This search covers 11 crystals that contain oxygen and looks for a volume per atom of 10.282 Å³ within 0.200 Å³, using PBE as implemented in VASP for one candidate after another.

The candidates and their known mean atomic mass are listed in the table below.

| candidate | structure | mean atomic mass (u) |
|---|---|---|
| LaClO | P4/nmm | 63 |
| ZrTiO4 | P4/mmm | 34 |
| Ni2PbAs2H2O10 | C2/m | 37 |
| IrRu3O8 | P2/m | 52 |
| TiNiO3 | R3c | 31 |
| LiNbSO | Pmm2 | 37 |
| Rb3Ta2NbO9 | P-3m1 | 57 |
| MgTi2CdO6 | R3 | 33 |
| ReMoO6 | P4/nmm | 47 |
| NaLaTi2O6 | P4/mmm | 35 |
| Zr6SiGeO16 | C2 | 38 |

For crystals that contain oxygen, earlier results show a volume per atom that is mostly larger where the mean atomic mass is higher. We let this guide which candidate to try.

The first candidate is NaLaTi2O6. Its volume per atom comes out as 11.924 Å³. The result is above the target. We move to a lower mean atomic mass and pick TiNiO3 (31 u), which gives 10.215 Å³. That meets the target of 10.282 Å³ within the tolerance, and the search stops here.